### Screening crystals of space group Pnnm by density

The question is which of 9 crystals of space group Pnnm has a density of 5.1 g/cm³, within 0.2 g/cm³. The density is calculated with PET-MAD-S 1.6+D3(BJ) in UPET, one candidate at a time. For every candidate, the mean atomic mass is known in advance:

```json
[
  {"candidate": "MgNb2S4", "mean atomic mass (u)": 48},
  {"candidate": "FeS2", "mean atomic mass (u)": 40},
  {"candidate": "InSe", "mean atomic mass (u)": 97},
  {"candidate": "Bi2S3", "mean atomic mass (u)": 103},
  {"candidate": "RuP2", "mean atomic mass (u)": 54},
  {"candidate": "GaTeCl", "mean atomic mass (u)": 78},
  {"candidate": "InS", "mean atomic mass (u)": 73},
  {"candidate": "RuSb2", "mean atomic mass (u)": 115},
  {"candidate": "RuAs2", "mean atomic mass (u)": 84}
]
```

Among crystals of space group Pnnm, a higher mean atomic mass has mostly gone with a higher density in earlier results. That guided the choice here.

I started with RuSb2. Its density comes out as 9.0 g/cm³.

Too high. I moved to a lower mean atomic mass with RuP2 (54 u), which gives 6.3 g/cm³.

That is too high, so the next candidate has a lower mean atomic mass: FeS2, at 40 u. It gives 5.0 g/cm³.

This crystal is the one being sought, so the search ends after three runs.